Task: among 11 crystals of space group Pmm2, locate one whose effective electron mass lies within 0.02 mₑ of 0.15 mₑ. Each candidate gets its own PBEsol calculation in VASP 6.6.1.

Earlier calculations give the minimum direct gap for each candidate, listed in the table below.

| candidate | minimum direct gap (eV) |
|---|---|
| SrCdAsI | 1.26 |
| BeCd2HgTe4 | 0.59 |
| Sc7GaN8 | 2.31 |
| Mg2ScTaO6 | 2.55 |
| Al4Sb3P | 0.58 |
| Al3InSb2As2 | 0.37 |
| Al4Sb2AsP | 0.56 |
| Zn8Te7Se | 1.00 |
| CdHgPBr | 1.07 |
| Mg2Cd4Te5Se | 1.05 |
| SrZr2PbS6 | 0.68 |

The choice follows a trend from earlier results: in crystals of space group Pmm2, the minimum direct gap and effective electron mass mostly rise together, so a larger minimum direct gap points to a larger effective electron mass.

Starting candidate Mg2ScTaO6. Result: 0.49 mₑ.

Above target, so a smaller minimum direct gap is next: Sc7GaN8 (2.31 eV) gives 1.85 mₑ.

The result for Sc7GaN8 moves away from the target, against the rule of thumb. So the minimum direct gap is not all that counts, and we continue. Since the value is too high, we try Al3InSb2As2, which has a smaller minimum direct gap (0.37 eV). Result: 0.07 mₑ.

From the last two results, a straight line places the target at a minimum direct gap of about 0.46 eV. Al4Sb2AsP, with 0.56 eV, lies closest and yields 0.16 mₑ.

That settles it. This crystal is the one sought, found after four runs.